We searched for the biaxial strain in the (10-10) plane that gave Li6AsP (P-6m2) a minimum direct gap of 2.41 eV, within 0.03 eV. The calculations used G0W0@PBE in VASP 6.6.1. A prior relaxation with PBE supplied the crystal structures. We could run the calculations at 0, +1.5, +3 and +4.5 % and at no other settings.

The search began at +1.5 %, which gave 2.61 eV. This was too high. With one run only, the direction was unknown. A run at +3 % gave 2.42 eV. The result was close enough to the target of 2.41 eV. The search ended after two runs.